To find the pressure at which BP (zinc blende) has a minimum direct gap of 3.553 eV within 0.009 eV, runs at several settings are calculated with PBEsol in ABINIT. Calculations are available only at 0, 5, 10 and 20 GPa.

The search begins at 0 GPa, which gives 3.377 eV. At the first setting, which lies at the edge of the range, the value was too low. The search continues on the only side left, with 10 GPa, and the result is 3.466 eV. The last two runs, joined by a straight line, point to about 19.8 GPa. The nearest setting on offer is 20 GPa. It gives 3.552 eV. The result is within the tolerance, and with that the search is complete after three runs.